**Selecting crystals that contain selenium by their minimum direct gap**

Calculations with evGW0@r2SCAN in VASP were used to find which of 12 crystals that contain selenium has a minimum direct gap of 2.012 eV, within 0.050 eV. We calculated one candidate at a time. All structures were first relaxed with HSE06+D3, a method other than the one used here.

The table below gives the known mean atomic mass for each candidate.

| candidate | mean atomic mass (u) |
|---|---|
| W2TeSe2S (P3m1) | 114.21 |
| In2TeSe (P-6m2) | 109.05 |
| AlIn2Se3 (P1) | 82.26 |
| InSe (P-6m2) | 96.90 |
| InSe (R3m) | 96.90 |
| H4SeCN2 (Pmc2_1) | 15.38 |
| Bi3SbTe4Se2 (Pm) | 141.70 |
| Ga2TeSe (P-6m2) | 86.50 |
| Sb2Se3 (Pnma) | 96.09 |
| MoSe2 (P6_3/mmc) | 84.63 |
| In2TeSe (P-3m1) | 109.05 |
| Ga7InTe3Se5 (P3m1) | 86.28 |

Among crystals that contain selenium, a higher mean atomic mass mostly goes with a smaller minimum direct gap, according to earlier results. We use this to guide the search.

For the first candidate, InSe (P-6m2), the minimum direct gap came out as 1.464 eV.

With the result below the target, we turned to MoSe2, whose mean atomic mass of 84.63 u is lower. It yielded 2.047 eV.

After two runs, MoSe2 gave 2.047 eV, which meets the target of 2.012 eV.